### Crystals that contain ruthenium with a target elastic constant C12: a computational search

We search 13 crystals that contain ruthenium for an elastic constant C12 of 175.68 GPa, allowing a tolerance of 5.00 GPa. Each candidate is treated individually with SevenNet at the SevenNet-l3i5 level.

Previously calculated values of the formation energy are available for all candidates and are reported in the table that follows.

| candidate | formation energy (eV/atom) |
|---|---|
| NbRuPb2O6 (P4/mmm) | -1.490 |
| BaCu3Ru4O12 (Im-3) | -1.008 |
| AlNiIrRu (R3m) | -0.229 |
| AlCoRu (half-Heusler) | 0.039 |
| ZnFe2Ru (Heusler) | 0.088 |
| CaRuSeO2 (P4/mmm) | -1.144 |
| Ca2TiRuO6 (P4/mmm) | -2.380 |
| BaLaRu2O6 (Fm-3m) | -1.836 |
| RuWSi3Ge (P4mm) | -0.266 |
| Co7Ru (Im-3m) | 0.151 |
| NiRuGe4 (R-3m) | -0.202 |
| Sr2RuPbO6 (P4/mmm) | -1.636 |
| V2MnRu (P4/mmm) | -0.336 |

Within crystals that contain ruthenium, a higher formation energy has mostly been found together with a higher elastic constant C12 in previous results, and this observation informs which candidate is examined next. For the first candidate, BaLaRu2O6, the calculation yields 126.90 GPa. The value lies below the target. The next candidate, BaCu3Ru4O12, has a higher formation energy of -1.008 eV/atom and gives 147.86 GPa. From a straight line through the last two results, a formation energy of about 0.091 eV/atom is expected to meet the target. The remaining candidate nearest to this is ZnFe2Ru, at 0.088 eV/atom, giving 178.29 GPa. With this result, the desired crystal has been found after three runs in total.